Which of the crystals that contain phosphorus has the wanted minimum direct gap

The aim was to find, among 10 crystals that contain phosphorus, one whose minimum direct gap is 4.26 eV to within 0.09 eV, calculating candidates one after another with PBE0@PBE in GPAW. Before the calculations, the structures were relaxed with a different method, r2SCAN.

Below, each candidate is shown with its known mean atomic mass.

```
candidate  structure  mean atomic mass (u)
GaP         wurtzite                  50.3
In6AsP5         C222                  76.6
KPTeH2O3          Cm                  31.0
Al2PN          P-4m2                  24.7
InP         wurtzite                  72.9
AlP         wurtzite                  29.0
AlIn2AsP2       Imm2                  65.6
Al6AsP5         C222                  32.6
BP          wurtzite                  20.9
SnP2H5CI3       Amm2                  48.2
```

In earlier results for crystals that contain phosphorus, the minimum direct gap was mostly smaller where the mean atomic mass was higher. The search uses this as a guide. A first calculation for Al2PN yields a minimum direct gap of 3.23 eV. As this falls short of the target, we moved to BP, a crystal with a lower mean atomic mass (20.9 u), which gives 4.27 eV. This is within the tolerance, so the crystal sought has been found after two runs.